The question was which of 13 crystals of three elements had a minimum direct gap of 2.2 eV, within 0.1 eV. The minimum direct gap was calculated for one candidate at a time with PBE+D3(BJ) in CP2K 2026.2. Prior to these calculations, PBEsol had been used to relax the crystal structures. For all candidates, the mean atomic mass had already been established. It is listed below.

| candidate | structure | mean atomic mass (u) |
|---|---|---|
| AlInO3 | C2/m | 37.96 |
| SrSnO3 | R-3 | 50.87 |
| KBr2Cl | P4/mmm | 58.59 |
| Zn2HgSe3 | Imm2 | 94.71 |
| CdHgS2 | P3m1 | 94.28 |
| Al2AsP | Cc | 39.96 |
| Ga3InO6 | R3 | 42.00 |
| Mg5Zn3Se8 | R3m | 59.34 |
| NaCu7O4 | C2/m | 44.32 |
| MgSiO3 | Pnma | 20.08 |
| CsBr2Cl | P4/mmm | 82.04 |
| Li5PO | F-43m | 11.67 |
| SnSiO4 | P2 | 35.13 |

In selecting candidates, I relied on the trend found earlier for crystals of three elements: those with a higher mean atomic mass mostly showed a smaller minimum direct gap.

For the first candidate, CsBr2Cl, the calculation gave a minimum direct gap of 1.6 eV. This was too low, so a crystal with a lower mean atomic mass was tried next: Mg5Zn3Se8, with a mean atomic mass of 59.34 u. It gave 0.4 eV. For Mg5Zn3Se8 the result went the wrong way, which showed that the mean atomic mass alone did not determine the outcome. The search was nevertheless continued. Since the result was too low, the next candidate was chosen with a lower mean atomic mass. This was SnSiO4 (35.13 u), which gave 2.2 eV. It was thus the crystal the search had aimed at, and no further candidates were examined.